For MoP2 (C2/m), the strain along [010] under uniaxial stress is varied until the density reaches 5.84 g/cm³ within 0.01 g/cm³, with each run calculated by MACE-MPA-0 in MACE. At settings other than -2, -1, 0, +1 and +2 %, no runs could be done.

A first run at -1 % results in 5.93 g/cm³. Up to this point the value was too high. It is known that stretching a crystal usually lowers its density, so the search moved to 0 % and obtained 5.90 g/cm³. The last two runs give a linear estimate of about +2.0 %. The nearest setting to this is +2 %, where the result is 5.84 g/cm³. This meets the target within the tolerance, which ended the search.